**Search among crystals that contain iridium for a crystal with a prescribed mean nearest-neighbour distance**

It was to be determined which of 10 crystals that contain iridium has a mean nearest-neighbour distance of 2.51 Å within 0.03 Å. Candidates were calculated one after the other using VASP 6.6.1 at the PBEsol level. The following table lists the candidates together with their known mean atomic mass.

| candidate | mean atomic mass (u) |
|---|---|
| IrO2 (rutile) | 75 |
| Pd2PtIrSi2Ge2 (Pm) | 100 |
| Ba2LaIrO6 (R-3) | 70 |
| PdIr3Si3Ge (Pm) | 105 |
| Li3IrN (Pm-3m) | 45 |
| Sr2IrS2O2 (I4/mmm) | 66 |
| TaIr3 (Cu3Au type) | 189 |
| Cu6RhIr (P-6m2) | 85 |
| Al3NiAgIr (P4mm) | 73 |
| MgZrTlIr (F-43m) | 128 |

In earlier results for crystals that contain iridium, candidates with a higher mean atomic mass mostly showed a larger mean nearest-neighbour distance as well. The search is directed accordingly. The calculations began with MgZrTlIr, whose mean nearest-neighbour distance came out as 2.86 Å. Since the last result was too high, a candidate with a lower mean atomic mass was taken. For IrO2 (75 u), 1.96 Å was obtained. Drawing a straight line through the previous two results pointed to a mean atomic mass of about 107 u. Among those left, PdIr3Si3Ge (105 u) was closest. Its result was 2.42 Å. The search was stopped after three runs. As follows from the results collected and the rule applied, the wanted crystal should have a mean atomic mass between 105 u and 128 u. No candidate in this interval remains to be tried. Of the values obtained, 2.42 Å for PdIr3Si3Ge came closest to 2.51 Å.